Search over biaxial strain in the (110) plane for a set density in Al2NiRu (P4/mmm)

Calculations with PET-MAD-S 1.6, run in UPET, are used to find the biaxial strain in the (110) plane at which Al2NiRu (P4/mmm) has a density of 6.93 g/cm³ to within 0.01 g/cm³. No settings other than -1, 0, +1 and +2 % are available for calculation.

The search starts at 0 %, which gives 7.04 g/cm³. With the result too high and given that stretching a crystal usually lowers its density, the search moves to +1 %: 6.94 g/cm³. The result is close enough to the target, and no further runs are needed.